The question addressed here is at which biaxial strain in the (001) plane the in-plane stress of TiWSi4 (F222) comes to −2.77 GPa within 0.50 GPa. Calculations with PET-OMAD-S in UPET 0.3.1 provide the answer. Calculations are available only at the settings -1.6, -0.8, +0.8 and +1.6 %.

A first calculation at +1.6 % yields 5.03 GPa. Physical reasoning fixes the next step. The present value is too high, and more stretching needs more tensile stress, so the search continues with −0.8 %, giving −2.64 GPa. The target of −2.77 GPa is thereby met within the tolerance, and the search ends after two runs.